# Matching a wanted band gap within crystals with the wurtzite structure

Among 9 crystals with the wurtzite structure, one with a band gap of 1.814 eV (tolerance 0.070 eV) is sought. Each candidate is calculated separately, vdW-DF3-opt1 in Quantum ESPRESSO 7.5. Earlier calculations give the volume per atom of each candidate:

```
candidate  volume per atom (Å³)
BP                         11.6
InN                        15.6
GaN                        11.5
HgSe                       29.4
ZnTe                       28.2
ZnSe                       22.2
BAs                        13.8
SiGe                       21.2
SiC                        10.5
```

The choice of candidates follows a trend seen earlier for crystals with the wurtzite structure. Those with a larger volume per atom mostly have a smaller band gap. The first candidate is SiGe. Its band gap comes out as 0.455 eV. To bring the value up, GaN is chosen for its smaller volume per atom (11.5 Å³). Result: 1.779 eV. That is within the tolerance around the target of 1.814 eV, so this crystal is the answer. The search took two runs.